The question is which of 12 crystals that contain mercury reaches a band gap of 0.71 eV, within 0.05 eV. I compute the candidates one by one with LDA in GPAW 26.7.0. The crystal structures had been relaxed with r2SCAN before these calculations. Each candidate's mean atomic mass is known beforehand and appears below.

```
candidate      structure  mean atomic mass (u)
K2HgSnTe2S2         Fmm2                    90
ZnBeCdHgS4            Cm                    64
HgSnTeS             Pmm2                   120
Cu2HgGeS4          I-42m                    66
Cu2HgGeTe4          Aem2                   114
K4HgP2              R-3m                    60
Mg2BeCd2HgTe6         Pm                   104
Zn2HgSe2S           Imm2                    87
Mg2ZnHgTeS3           Cm                    67
Rb4ZnHgCl8            Pm                    64
HfCu2HgSeS3           Cm                    85
Zn2Cd3HgS6            Cm                    72
```

For crystals that contain mercury, a higher mean atomic mass has mostly gone with a smaller band gap in earlier results, and this guided my choice. Starting with HfCu2HgSeS3, I obtain a band gap of 0.48 eV. That is too low, so I take a crystal with a lower mean atomic mass next: Zn2Cd3HgS6, with 72 u. It gives 0.71 eV. It matches the target of 0.71 eV, so the search ends with this crystal.